Which pressure gives Cu2Te (antifluorite) a mean nearest-neighbour distance of 2.674 Å, to within 0.004 Å? PBE runs in VASP settle this. The accessible settings are limited to 0, 3, 6 and 9 GPa.

The search starts at 6 GPa, which gives 2.611 Å.
So far the value is too low, and pressure usually brings the atoms closer together. Hence the next run uses 3 GPa. Result: 2.640 Å.
By a straight line through the last two points, the target lies at about -0.5 GPa. 0 GPa is nearest and gives 2.674 Å.
The run at 0 GPa gives 2.674 Å and meets the target. In all, three runs were needed.